## Finding the biaxial strain in the (0001) plane that gives Cu3BiS3 (R-3) a target band gap

The aim is to find the biaxial strain in the (0001) plane at which Cu3BiS3 (R-3) has a band gap of 0.53 eV to within 0.01 eV, using PBEsol in GPAW. Calculations can only be run at the following settings: -1.6, -0.8, 0, +0.8 and +1.6 %.

Starting at −0.8 %, we obtain 0.67 eV. Too high, but a single run gives no direction, so we added a run at −1.6 %. It gives 0.74 eV. The last two points, joined by a straight line, meet the target at about +0.80 %. We used +0.8 %, the nearest setting, which gives 0.53 eV. So +0.8 % is the answer, with 0.53 eV, found in three runs.

All runs are collected in the following table, in the order in which they were performed.

```
strain (%)	band gap (eV)
-0.8	0.67
-1.6	0.74
0.8	0.53
```